**Setting pressure to reach a given lattice parameter a in Zn4SeS3 (P-43m)**

Search over pressure for Zn4SeS3 (P-43m). Goal: lattice parameter a = 5.26 Å within 0.01 Å. Runs: SevenNet-0+D3(BJ), SevenNet. Runs are available only at 0, 5, 10 and 15 GPa.

Run 1, at 0 GPa: 5.45 Å.
Because pressure usually shortens the lattice parameters, a value that is too high calls for a step toward 10 GPa. Run at 10 GPa: 5.26 Å.
The result is close enough to 5.26 Å. Search ends.